### C-axis lattice thermal conductivity at 300 K of B2SbAs (P-4m2) as a function of biaxial strain in the (001) plane

The question addressed here is at which biaxial strain in the (001) plane the c-axis lattice thermal conductivity at 300 K of B2SbAs (P-4m2) comes to 201 W/(m K) within 1 W/(m K). Calculations with PBEsol in VASP 6.6.1 provide the answer. Calculations are available only at the settings -2.25, -1.5, -0.75 and 0 %.

At 0 %, the initial run gives 194 W/(m K). The value from the first run, made at the end of the available range, is too low. The search accordingly moves to the settings that remain on one side, beginning with -1.5 %, which gives 208 W/(m K). Following a straight line through the two latest results leads to about -0.75 %. The nearest setting, -0.75 %, produces 201 W/(m K). This satisfies the tolerance, which concludes the search.